The runs below seek the share of Br replaced by Cl at which CsAg2Br3 (Cmcm) has a lattice parameter b of 13.2540 Å, within 0.0060 Å. All of them were carried out with PBEsol in GPAW. Because runs are possible only at 0, 33.3, 66.7, 83.3 and 100 %, any setting outside this list lies beyond what the data set can address.

The search begins at 0 %, where the result is 13.2696 Å.

The search began at one end of the settings, where the result turned out too high. Only one direction was left open after that, and the following run, at 33.3 %, gave 13.2412 Å.

Although the target of 13.2540 Å lies between the results of 0 % and 33.3 %, which are neighbours among the available settings, neither result is within the tolerance, so no setting was found. Of the two, 33.3 % is closer, at 13.2412 Å, and a straight line through both results reaches the target near 18 %.